## Biaxial strain in the (100) plane required for a target density in Sr2ZrSnO6 (I4/m)

At which biaxial strain in the (100) plane does the density of Sr2ZrSnO6 (I4/m) reach 5.701 g/cm³, within 0.008 g/cm³? This is answered with rigid-ion Morse calculations in LAMMPS. Runs are available only at -0.75, 0, +0.75 and +1.5 %.

First run, at -0.75 %: 5.865 g/cm³. The value is too high. Since stretching a crystal usually lowers its density, the next setting is +0.75 %, which gives 5.758 g/cm³. The last two runs, joined by a straight line, put the target near +1.55 %. The run at +1.5 %, the closest setting available, gives 5.704 g/cm³. This is within tolerance. The search ends.